The aim is to find the strain along [100] under uniaxial stress at which Sr2ScTaO6 (Pmm2) has a volume per atom of 13.78 Å³ to within 0.01 Å³. Each run is a PBE calculation in VASP. Runs are restricted to 0, +0.5, +1 and +1.5 %, with no intermediate settings possible.

Starting from 0 % gives 13.68 Å³.
The current value is too low. It is known that stretching a crystal usually gives it more volume. Accordingly, +1 % comes next and yields 13.75 Å³.
A straight line through the two latest results crosses the target at roughly +1.43 %. With +1.5 % as the nearest available setting, the run gives 13.78 Å³.
This meets the target within the tolerance, which ends the search.